For WMo3S8 (Pmm2), the band gap should come to 0.754 eV, within 0.006 eV, and the task is to find the biaxial strain in the (001) plane that does this. Calculations are made with PBE+D3(BJ) in GPAW 26.7.0. The setup allows runs at 0, +0.8, +1.6 and +2.4 %, with no settings in between or beyond these.

The run at +1.6 % comes out at 0.839 eV. That is too high. With one run it is not yet clear which way to go, so a second run is made at 0 %. It gives 0.755 eV. That meets the target: at 0 % the value is 0.755 eV, close enough to 0.754 eV. The search took two runs.